Matching a wanted band gap within crystals of space group P-4m2 that contain nitrogen

The aim is to find, among 11 crystals of space group P-4m2 that contain nitrogen, a crystal with a band gap of 1.1 eV, accepted within 0.1 eV. Each candidate is calculated separately with PBE, using CP2K 2026.2. The calculations start from structures that were relaxed earlier with PBEsol. The following table gives the mean atomic mass of every candidate, which is known in advance.

```
candidate  mean atomic mass (u)
KMnCuN2                   37.12
B2PN                      16.65
AlBN2                     16.45
KTiCuN2                   35.70
KCuWN2                    62.90
CsLiSnN2                  57.31
CsTiCuN2                  54.47
CsKSnN2                   63.75
RbTiCuN2                  44.98
KCuMoN2                   45.32
NaTiCuN2                  32.48
```

Among crystals of space group P-4m2 that contain nitrogen, a higher mean atomic mass has mostly gone with a smaller band gap in earlier results. This trend guides the choice of candidates.

The first calculation is for CsKSnN2. Its band gap comes out as 0.0 eV. Since the value is too low, a candidate with a lower mean atomic mass is chosen next. This is KCuMoN2, whose mean atomic mass is 45.32 u, and its result is 0.0 eV. The last result falls short of the target, so NaTiCuN2 is calculated next, with a lower mean atomic mass of 32.48 u. It gives 1.2 eV. That meets the target of 1.1 eV within the tolerance, and the search stops after three runs.